Using GPAW with PBE, we determined which biaxial strain in the (111) plane brings the strain normal to the plane of HgSe (zinc blende) to −1.07 %, allowing a deviation of 0.20 %. Runs are available at -2.4, -1.2, +1.2 and +2.4 % and at no other settings.

The first run, at −1.2 %, gives 1.01 %.

Because a crystal that is stretched in a plane usually gets thinner across it, a result that is too high points towards +2.4 %. The calculation at that setting gives −1.89 %.

The last two values, joined by a straight line, point to about +1.4 %. Since +1.2 % is the closest available setting, it was used next and gives −0.98 %.

With the target of −1.07 % now matched within the tolerance, the search ends after three runs.